**Finding the biaxial strain in the (110) plane at which Na2MnGeS4 (I-42m) attains a chosen density**

This section concerns the biaxial strain in the (110) plane needed for the density of Na2MnGeS4 (I-42m) to reach 3.299 g/cm³, within a tolerance of 0.009 g/cm³. I ran PBEsol calculations in GPAW 26.7.0 at successive settings. Calculations can be carried out only at the following settings: -3.6, -2.4, -1.2 and 0 %.

My first run used 0 % and gave a value of 3.178 g/cm³. The value obtained so far was too low. Since stretching a crystal usually lowers its density, I chose −1.2 % as the next setting, which gave 3.226 g/cm³.

The last step moved in the right direction but not far enough, so I went on to −2.4 %, which gave 3.274 g/cm³. The value moved toward the target without reaching it. I therefore continued to −3.6 % and obtained 3.321 g/cm³. No available setting reached the target. The neighbouring settings −3.6 % and −2.4 % gave results on either side of 3.299 g/cm³, but neither fell within the tolerance. The closer of the two was −3.6 %, with 3.321 g/cm³, and a linear interpolation between them places the target at about −3.0 %.